### Crystals that contain sodium screened by transverse speed of sound

Here 12 crystals that contain sodium are searched for a transverse speed of sound of 7.099 km/s, within 0.100 km/s. PBEsol runs in VASP take them one after another.

Candidates with their known mean atomic mass:

```
candidate           structure  mean atomic mass (u)
Na4MgZn3As4             I-42m                  51.0
NaLiB2C2                P-6m2                  12.6
NaSr2AsI2               P-6m2                  87.8
NaLi2As               Heusler                  27.9
NaLiS            half-Heusler                  20.7
Na4WMoO8                F-43m                  35.7
Na2NbVO6                Fm-3m                  28.6
Na3AsSe4                I-43m                  57.5
CsNaI2                 P4/mmm                 102.4
NaSbTe2                  R-3m                 100.0
Cs3NaI4                 Pm-3m                 116.2
NaAgF3       cubic perovskite                  37.6
```

In earlier results on crystals that contain sodium, mean atomic masses and transverse speeds of sound mostly move in opposite directions: a higher mean atomic mass, a lower transverse speed of sound. That guides the choice. First up: Na4WMoO8. Result: 2.649 km/s. Too low. A crystal with a lower mean atomic mass comes next: NaLiS, at 20.7 u. It gives 2.786 km/s. Below target, so NaLiB2C2 is chosen for its lower mean atomic mass of 12.6 u. It yields 7.073 km/s. The search ends with NaLiB2C2, at 7.073 km/s, after three runs.